We look among 12 crystals of space group P31m that contain selenium for a longitudinal speed of sound of 4.193 km/s, within 0.070 km/s. The longitudinal speed of sound is computed for a single candidate at a time, using PBEsol in VASP.

Past calculations have worked out the mean nearest-neighbour distance for each of these crystals. The table below collects them.

| candidate | mean nearest-neighbour distance (Å) |
|---|---|
| Mg3Zn2CdSe6 | 2.500 |
| Mg6SeS5 | 2.455 |
| Zn6Se5S | 2.391 |
| Mg3Zn2CdSe3S3 | 2.411 |
| CdHg5Se6 | 2.652 |
| Mg3ZnCd2Se3S3 | 2.444 |
| Mg3Zn3Te5Se | 2.612 |
| Mg3Zn3TeSe5 | 2.492 |
| Zn3Be3Te2Se3S | 2.298 |
| Mg6TeSe5 | 2.585 |
| Cd5HgSe6 | 2.638 |
| Zn3Be3TeSe3S2 | 2.240 |

The choice follows a trend seen in earlier results for crystals of space group P31m that contain selenium. In these crystals, the longitudinal speed of sound mostly falls as the mean nearest-neighbour distance rises. A larger mean nearest-neighbour distance usually means a lower longitudinal speed of sound. The first candidate is CdHg5Se6. Its longitudinal speed of sound comes out at 3.026 km/s. That is too low. So the next crystal should have a smaller mean nearest-neighbour distance. We pick Mg3ZnCd2Se3S3, with 2.444 Å. It gives 4.490 km/s. Draw a straight line through the last two points. It reaches the target at a mean nearest-neighbour distance of roughly 2.486 Å. Mg3Zn3TeSe5, at 2.492 Å, is the closest match left. It gives 4.208 km/s. So the search has found its crystal. It took three runs.